### Finding the pressure for a set mean nearest-neighbour distance in AlBPN (P-6m2)

The task is to find the pressure that brings the mean nearest-neighbour distance of AlBPN (P-6m2) to 1.8198 Å, within 0.0005 Å. Each run uses PBE+D3(BJ) in VASP. Only the settings 0, 1, 2 and 4 GPa are available for this search.

The initial setting is 0 GPa, and the result is 1.8240 Å.

The value so far is too high. Since pressure usually brings the atoms closer together, the search moves to 2 GPa, which gives 1.8189 Å.

The runs at 0 GPa and 2 GPa enclose the target. A run at 1 GPa, between them, gives 1.8213 Å.

No available setting meets the target of 1.8198 Å. It lies between the results for the neighbouring settings 1 GPa and 2 GPa, neither of which comes close enough. The nearer one, 2 GPa, gives 1.8189 Å, and linear interpolation places the target near 1.6 GPa.